The question is which of 12 crystals that contain tantalum has a formation energy of -0.462 eV/atom. A tolerance of 0.100 eV/atom is allowed. Each candidate is calculated one at a time with r2SCAN in VASP 6.6.1.

The table below lists the known mean atomic mass of each candidate.

```
candidate    structure  mean atomic mass (u)
K3Ta3B2O12       P-62m                 43.69
ScTaO4            P2_1                 48.32
TaFeO4            C2/m                 50.13
Ta2NbMoC2         P3m1                 95.80
NaSrTa2O6         Cmmm                 56.85
MgScTaAs          Pmmn                 81.28
Ta8Pd           I4/mmm                172.67
Li2TaNbO6         Pmm2                 38.37
Ta3NbGa4O16         C2                 48.78
Ta3MoC4          Pm-3m                 85.86
Ti2Ta2NbVC6       Amm2                 56.13
Ta4WMoC2N4          Cm                 90.30
```

Earlier results for crystals that contain tantalum show a pattern. Those with a higher mean atomic mass mostly have a higher formation energy. This guides the choice. We start with NaSrTa2O6. The result is -3.066 eV/atom. The value falls short of the target. We pick a higher mean atomic mass. Ta2NbMoC2 has 95.80 u and yields -0.560 eV/atom. This crystal is the one we were looking for. The search ends.